Identification of a crystal with a prescribed density among crystals of two elements

Among 15 crystals of two elements, the one with a density of 6.56 g/cm³, within 0.40 g/cm³, is sought. The density is calculated for one candidate at a time with optB88-vdW in SIESTA 5.4.2.

The following table gives the known mean atomic mass of each candidate.

```
candidate           mean atomic mass (u)
AlSe (R3m)                          53.0
ZnO (P4_2/mmc)                      40.7
GeO (P4/nmm)                        44.3
BaO2 (I4/mmm)                       56.4
LiAl3 (Cu3Au type)                  22.0
Ta2Mo3 (R-3m)                      129.9
Te5S3 (Pm-3m)                       91.8
FeRu (Fd-3m)                        78.5
SnC (P3m1)                          65.4
SrGe2 (I4/mmm)                      77.6
BaI2 (R-3m)                        130.4
Na3Bi (P6_3/mmc)                    69.5
MnPt3 (Cu3Au type)                 160.0
SnC (zinc blende)                   65.4
CdS (WC type)                       72.2
```

For crystals of two elements, a higher mean atomic mass has been found in earlier results to go mostly with a higher density, and the selection was guided accordingly.

The first candidate is MnPt3, for which a density of 17.44 g/cm³ is obtained. With the result above the target, BaO2 is selected next for its lower mean atomic mass of 56.4 u. This yields 5.55 g/cm³. With the result below the target, SnC (zinc blende) is selected next for its higher mean atomic mass of 65.4 u. This yields 6.38 g/cm³. This is within the tolerance of the target, 6.56 g/cm³, and this crystal is therefore identified as the one sought. The search ended after three runs.